# How the mean nearest-neighbour distance of HfH2 (I4/mmm) depends on biaxial strain in the (001) plane

For HfH2 (I4/mmm), I searched for the biaxial strain in the (001) plane that gives a mean nearest-neighbour distance of 2.034 Å, within 0.001 Å. The runs used r2SCAN in the unnamed code. Any run would have to use one of -1.6, -0.8, 0, +0.8 and +1.6 %.

At +1.6 %, the first result is 2.053 Å. Right now the value is too high. Since stretching a crystal usually moves its atoms apart, I moved to 0 %. The value there is 2.040 Å. The linear estimate from the last two runs is about -0.74 %. I used -0.8 %, the closest setting, and got 2.034 Å. That is within the tolerance, so the search stops here.

The table below lists every run in the order it was done.

| strain (%) | mean nearest-neighbour distance (Å) |
|---|---|
| 1.6 | 2.053 |
| 0 | 2.040 |
| -0.8 | 2.034 |